## Search among crystals that contain phosphorus for a target effective electron mass

Which of 12 crystals that contain phosphorus has an effective electron mass of 0.14 mₑ, within 0.02 mₑ? Candidates are run in turn with PBEsol in VASP 6.6.1.

The minimum direct gap of each candidate is known from earlier calculations and is listed below.

```
candidate            minimum direct gap (eV)
AlGa2As2P (C2)                          1.22
LiPN2 (I-42d)                           4.50
B5As2P3 (R3m)                           2.57
Al4Ga2As3P3 (Pm)                        1.28
In5AsP4 (I-4)                           0.37
LiZnPO4 (Pnma)                          4.14
In2PO5 (P-1)                            2.49
Al3In5As4P4 (Cm)                        0.63
Zn3P2O8 (P2_1/c)                        3.69
Rb2Ti2Ag2PN3 (Fmm2)                     0.55
AlIn4AsP4 (R3m)                         0.50
AlGa4InP6 (R3)                          1.24
```

Guiding rule, from earlier results for crystals that contain phosphorus: the minimum direct gap and the effective electron mass mostly rise together, so a larger minimum direct gap points to a larger effective electron mass. Starting with In2PO5, the calculated effective electron mass is 0.61 mₑ. This is too high, so a crystal with a smaller minimum direct gap is next: In5AsP4, with 0.37 eV. It gives 0.03 mₑ. Fitting a straight line to the last two results gives a minimum direct gap near 0.77 eV. Al3In5As4P4, with 0.63 eV, is closest among those left and returns 0.07 mₑ. A straight line through the two latest points meets the target near a minimum direct gap of 1.08 eV, so AlGa2As2P (1.22 eV) is chosen. Result: 0.09 mₑ. The result is too low. Al4Ga2As3P3, with a larger minimum direct gap (1.28 eV), follows and gives 0.33 mₑ. Too high. Moving to a smaller minimum direct gap, AlGa4InP6 (1.24 eV) is calculated and yields 0.15 mₑ. The search ends here with this crystal. Total: six runs.